Finding the biaxial strain in the (11-20) plane that gives Sc5PN4 (R-3m) a chosen volume per atom

Suppose we need the volume per atom of Sc5PN4 (R-3m) to be 12.98 Å³, within 0.04 Å³. We find the biaxial strain in the (11-20) plane that achieves this by calculating with MACE-MPA-0 in MACE 0.3.16 at one setting after another. Keep in mind that the search is limited to the settings 0, +1.5, +3 and +4.5 %, because runs can only be carried out at these.

To start, we try 0 %, which gives 12.70 Å³. The result so far is too low. Since stretching a crystal usually gives it more volume, the next setting should lie on the side that corrects this, so we ran +1.5 %, which gave 12.98 Å³. This result meets the target within the tolerance, so we stopped the search at this point.